Which biaxial strain in the (001) plane gives BaTiO3 (Amm2) the right volume per atom

So, for BaTiO3 (Amm2): which biaxial strain in the (001) plane brings its volume per atom to 13.29 Å³, to within 0.03 Å³? We'll work it out with PBEsol, using VASP 6.6.1. The runs are limited to 0, +1, +2 and +3 %, with nothing in between.

Starting at 0 %, we get 12.68 Å³. So far the result is too low. The physics helps here: stretching a crystal usually gives it more volume. Following that, we pick +2 %, which comes out at 13.07 Å³. A linear estimate based on the last two runs says about +3.1 %. The nearest setting we have is +3 %, giving 13.28 Å³. So we're within the tolerance, and that ends the search.